At which strain along [010] under uniaxial stress does the volume per atom of Al2B3P3N2 (Cm) reach 11.871 Å³, within 0.020 Å³? I answer this with LDA calculations in VASP. In this workflow I am limited to the settings -1.5, 0, +1.5 and +3 %.

Starting at 0 %, I get 11.641 Å³. The value so far is too low. Since stretching a crystal usually gives it more volume, I moved to +1.5 %, which gave 11.753 Å³.

The straight line through the last two results crosses the target at about +3.1 %. At the nearest setting, +3 %, I get 11.863 Å³. The search is complete after three runs, as the result falls within the tolerance.